We search for the biaxial strain in the (11-20) plane that brings the density of HgTe (wurtzite) to 8.04 g/cm³ within 0.01 g/cm³, using LDA in VASP. The available runs cover -1.5, -0.75, 0, +0.75 and +1.5 % and no settings in between.

We start at 0 % and obtain 8.10 g/cm³. The current result is too high, and stretching a crystal usually lowers its density. The search therefore tries +0.75 % next and obtains 8.04 g/cm³. This is close enough to 8.04 g/cm³ to meet the tolerance, so no further runs follow.